**Target volume per atom of Ba2TaBiO6 (R-3) and the corresponding biaxial strain in the (10-10) plane**

Calculations with PBEsol in VASP 6.6.1 were used to find the biaxial strain in the (10-10) plane at which Ba2TaBiO6 (R-3) attains a volume per atom of 15.67 Å³, within 0.04 Å³. Calculations can be performed only at the following settings: -3, -1.5, 0, +1.5 and +3 %.

At +3 %, the first calculation yielded 16.06 Å³. Because stretching a crystal usually gives it more volume, a value that is too high indicates on which side the next setting should lie. Accordingly, 0 % was tried, with a result of 15.67 Å³. With this, the target was reached to within the tolerance after two runs in total.